The question is at which biaxial strain in the (001) plane the mean nearest-neighbour distance of K2SnBr6 (P4/mnc) reaches 2.8596 Å, within 0.0009 Å. It is answered by PBE+D3 calculations in CP2K 2026.2. Only the settings -2.4, -1.2, 0, +1.2 and +2.4 % can be used for the runs.

A first run at 0 % gives 2.8615 Å.

It is known that stretching a crystal usually moves its atoms apart. With the current value too high, the search was therefore moved to -1.2 %, which gave 2.8572 Å. Since no setting lies between -1.2 % and 0 %, and neither of their results is within the tolerance of the target, the search stops here. The target of 2.8596 Å is bracketed by the two results. The closest result is 2.8615 Å, at 0 %, and a straight-line estimate gives about -0.5 % for 2.8596 Å.